## Biaxial strain in the (001) plane as a means of setting the mean nearest-neighbour distance of NiAsSe3 (C2/m)

At which biaxial strain in the (001) plane does the mean nearest-neighbour distance of NiAsSe3 (C2/m) attain 2.4395 Å, within a tolerance of 0.0005 Å? This question is addressed by rev-vdW-DF2 calculations in VASP. Runs could be performed exclusively at -3.6, -2.4, -1.2 and 0 %, and no intermediate settings were considered.

At −2.4 %, the first result is 2.4338 Å.

The value obtained so far is too low. Since stretching a crystal usually moves its atoms apart, the next run used −1.2 %, which gave 2.4398 Å.

The value thus meets the target of 2.4395 Å within the stated tolerance, and the search ends here after two runs.

From the interpolated results, exactly 2.4395 Å corresponds to a setting of about −1.26 %.